This section describes a search among 14 crystals with the Heusler structure for a volume per atom of 14.92 Å³ (tolerance 1.00 Å³). Candidates were calculated sequentially with MACE-MPA-0 in MACE. The following table gives the known mean atomic mass for every candidate.

| candidate | mean atomic mass (u) |
|---|---|
| Sr2NdIn | 108.58 |
| FeNi2Rh | 69.04 |
| CoCu2Sn | 76.18 |
| AlFe2W | 80.63 |
| NaGa2Cd | 68.71 |
| Ba2NdIn | 133.43 |
| Ca2NdIn | 84.80 |
| Ni2AgGe | 74.47 |
| AlNi2W | 82.05 |
| BeGaCo2 | 49.15 |
| TiNi2Au | 90.56 |
| NbAlOs2 | 125.09 |
| Fe2CoRh | 68.38 |
| TiTaMo2 | 105.18 |

Among crystals with the Heusler structure, a higher mean atomic mass has in earlier results mostly gone with a larger volume per atom. The selection of candidates was guided accordingly.

Starting with FeNi2Rh, the calculated volume per atom is 12.42 Å³.

This is too low, so a crystal with a higher mean atomic mass was chosen next: Ni2AgGe, with a mean atomic mass of 74.47 u. It gives 13.36 Å³.

Joining the last two points by a straight line suggests a mean atomic mass of roughly 83.48 u. We therefore calculated Ca2NdIn (84.80 u), the closest of those left, obtaining 31.22 Å³.

From the last two results, a linear estimate gives a mean atomic mass of approximately 75.37 u. Among the candidates not yet calculated, CoCu2Sn (76.18 u) is nearest, and its value is 13.96 Å³.

This crystal is therefore the one sought, and the search ends here.